Among 13 crystals of four elements, find one with a formation energy of −2.10 eV/atom to within 0.10 eV/atom. Each candidate needs its own MACE-MPA-0 calculation in MACE 0.3.16. The table shows the mean nearest-neighbour distance for every candidate, taken from earlier calculations.

```
candidate            mean nearest-neighbour distance (Å)
BaAl2SnO6 (I-42m)                                  2.046
Na4Mg2SeS3 (Fmm2)                                  2.673
ScInAu2S4 (P222_1)                                 2.383
CaTi2PbO6 (P4/mmm)                                 2.126
VWSi2Ge2 (P4mm)                                    2.580
HfSnPb2O6 (P4mm)                                   2.160
Cd4Hg2Se3S3 (P-3m1)                                2.808
SrTi2PbO6 (P4mm)                                   2.043
Ca2TaBiO6 (C2/m)                                   2.112
Ge3PbSe2S2 (Imm2)                                  2.545
ZrTiMoN3 (I4mm)                                    2.112
Al3Ga4P3N4 (Cm)                                    2.035
HfTiTaO6 (Imm2)                                    2.129
```

For crystals of four elements, earlier results link mean nearest-neighbour distance and formation energy. Where the mean nearest-neighbour distance is larger, the formation energy is mostly higher too. That steers the search.

First up is SrTi2PbO6, with a result of −2.88 eV/atom. Too low. The next candidate should have a larger mean nearest-neighbour distance. We take HfSnPb2O6 (2.160 Å), which gives −2.13 eV/atom. That is the crystal we wanted. It took two runs.